At what uniaxial strain along z does the volume per atom of BaS (rock salt) reach 33.99 Å³, to within 0.09 Å³? In this example we answer that question with PBE calculations in the unnamed plane-wave code. We are limited to a fixed set of settings here, namely -3, -2.5, -2, -1.5, -1, -0.5, 0, +0.5, +1 and +2.5 %, so no other values can be chosen.

We begin at -3 %, which gives 32.22 Å³. At the moment the value is too low. It helps to recall that stretching a crystal usually gives it more volume. Following this, we choose -0.5 %, and the result is 33.05 Å³. A linear estimate from the last two runs points to about +2.33 %. The nearest setting we can use is +2.5 %, and it gives 34.04 Å³. The result is close enough to the target value of 33.99 Å³, so no further runs are needed.

The runs discussed above are collected in the table below, in the order in which they were carried out.

```
strain (%)  volume per atom (Å³)
-3                         32.22
-0.5                       33.05
2.5                        34.04
```